For MoN (WC type), I searched for the strain along [1-100] under uniaxial stress that brings the density to 9.04 g/cm³ ± 0.01 g/cm³. All runs used PBE in Quantum ESPRESSO. I can only run calculations at the following settings: -2, -1, 0, +1 and +2 %.

Starting point: 0 %, result 8.98 g/cm³.
At this point the result is too low. I know that stretching a crystal usually lowers its density, so the next setting to try is -1 %. It gave 9.04 g/cm³.
The result lies within the tolerance of the target, so no further runs are needed.